Which of 10 crystals of space group P2_1/m has a band gap of 0.360 eV, within 0.060 eV? The band gap is calculated with rVV10 in the unnamed code, one candidate at a time. The known mean atomic masses of the candidates are listed below.

| candidate | mean atomic mass (u) |
|---|---|
| V2O5 | 26.0 |
| GePbSe2 | 109.4 |
| Ge2TeS | 76.2 |
| CrMoO6 | 30.5 |
| GeSnSe2 | 87.3 |
| MoS3 | 48.0 |
| SnH9C3Br | 17.4 |
| WSnTeS3 | 87.7 |
| GeSnTe | 106.3 |
| WMoTeS3 | 83.9 |

For crystals of space group P2_1/m, earlier results show that the band gap is mostly smaller where the mean atomic mass is higher. This helps in choosing which candidate to try.

First comes SnH9C3Br, with a band gap of 3.979 eV. The value lies above the target, so the next candidate needs a higher mean atomic mass. GePbSe2, with 109.4 u, gives 0.314 eV. This crystal meets the target, which ends the search after two runs.